Among 9 crystals that contain phosphorus, I wanted to find one with a minimum direct gap of 1.7 eV, allowing 0.1 eV. Rather than calculating all of them, I computed the minimum direct gap with HSE06 in the unnamed plane-wave code for one candidate after another. The crystal structures used here had previously been relaxed with PBEsol.

For each candidate the mean atomic mass is already known. It is listed in the following table.

| candidate | structure | mean atomic mass (u) |
|---|---|---|
| B3SbAsP | Cm | 43.3 |
| Al3SbAsP | Cm | 51.4 |
| B4SbAsP2 | Cm | 37.7 |
| K4PI | R-3m | 52.4 |
| In2AsP | P3m1 | 83.9 |
| Ga3SbAsP | Cm | 72.8 |
| Al6Sb3As2P | Pm | 59.0 |
| HfGaP2F | P-6m2 | 65.8 |
| CsPH2O4 | P2_1 | 28.7 |

To choose among the candidates, I rely on a trend seen in earlier results for crystals that contain phosphorus: where the mean atomic mass is higher, the minimum direct gap is mostly smaller. The search starts with K4PI. Its minimum direct gap is 0.7 eV. Too low. The next choice is therefore B3SbAsP, with a lower mean atomic mass of 43.3 u. Its result is 1.7 eV. This is the crystal I was looking for, so the search ends here, after two runs.